Finding the pressure that gives Si7Ge3Sn4 (R3m) a chosen volume per atom

The question is which pressure brings the volume per atom of Si7Ge3Sn4 (R3m) to 23.723 Å³, within 0.070 Å³. Calculations with PBEsol in the unnamed plane-wave code answer it. Runs are possible only at 0, 1.5, 3 and 4.5 GPa.

Starting at 4.5 GPa yields 22.877 Å³.

So far the result is too low. Since pressure lowers the volume per atom, the next setting is 1.5 GPa. It gave 23.763 Å³.

This meets the target of 23.723 Å³ within the tolerance. The search stops after two runs.

By interpolation, the setting for exactly 23.723 Å³ is about 1.64 GPa.